The aim is to find the biaxial strain in the (001) plane at which HfTiO4 (Pnc2) has a band gap of 3.589 eV (tolerance 0.020 eV). Calculations were run with LAK in VASP. Before these calculations, all geometries had been optimised using PBE. The available settings are limited to -2.4, -1.2, 0, +1.2 and +2.4 %.

A first calculation at −1.2 % returns 3.755 eV.

This is too high, and a single run does not show which direction to take, so a second run is made at +1.2 %. It gives 3.580 eV.

The result falls within the tolerance, which completes the search.

An interpolation between the calculated points places exactly 3.589 eV at about +1.08 %.